The density of EuS (rock salt) is to be brought to 6.199 g/cm³ (tolerance 0.005 g/cm³) by varying the strain along [111] under uniaxial stress. Each run uses PBE in VASP 6.6.1. Settings that can be run are limited to -1.6, -0.8, 0, +0.8 and +1.6 %.

The first calculation, at 0 %, yields 6.152 g/cm³. With the value too low, -0.8 % is taken next, since stretching a crystal usually lowers its density. Obtained: 6.175 g/cm³.

Straight-line estimate: -1.63 %. Next run at the nearest available setting, -1.6 %. Result 6.198 g/cm³. That meets the target 6.199 g/cm³ within tolerance. Search stopped after three runs.